The aim here is to find at which biaxial strain in the (10-10) plane the volume per atom of Si3Ge7 (R3m) comes to 23.247 Å³, within 0.060 Å³. I answer this with PET-OMat-S calculations in UPET. Calculations can be carried out only at the following settings: -1.6, -0.8, 0, +0.8 and +1.6 %.

I began at 0 % and obtained 22.699 Å³. Given that stretching a crystal usually gives it more volume, and that the value so far was too low, the appropriate next setting was +0.8 %. At this setting I found 22.984 Å³.

A straight line through the last two runs reaches the target at about +1.54 %. The nearest available setting is +1.6 %, which gave 23.273 Å³. This is close enough to 23.247 Å³ to fall within the tolerance, so no further runs were needed.